The aim was to find the strain along [1-100] under uniaxial stress at which the volume per atom of TaNbP2 (P-6m2) reached 15.486 Å³, within 0.010 Å³. This was determined by calculations with PET-OMAD-S in UPET. The runs were restricted to the following settings: -3, -2, -1 and 0 %.

The first run, at -2 %, gave 15.354 Å³.

The result up to this point was too low. Because stretching a crystal usually gives it more volume, the setting was changed to 0 %. This gave 15.492 Å³.

With this value inside the tolerance, the search was complete after two runs.

Interpolation between the runs placed the exact value of 15.486 Å³ at roughly -0.09 %.